### How the biaxial strain in the (100) plane sets the volume per atom of MnFeGe4 (I422)

Using GPAW with PBEsol, we search for the biaxial strain in the (100) plane at which the volume per atom of MnFeGe4 (I422) equals 13.754 Å³ to within 0.040 Å³. Calculations can be run only at the settings -2, -1, 0, +1 and +2 %.

We begin at +2 %, which gives 14.402 Å³. We know that stretching a crystal usually gives it more volume. With the current value too high, this points to +1 % as the next setting, and the run there gives 14.181 Å³. If we draw a straight line through the last two results, it meets the target near -0.9 %. We therefore run at -1 %, the closest available setting, and obtain 13.746 Å³. This value is close enough to the target, so the search is finished.

For reference, here are all of these runs again, in the order in which they were made.

| strain (%) | volume per atom (Å³) |
|---|---|
| 2 | 14.402 |
| 1 | 14.181 |
| -1 | 13.746 |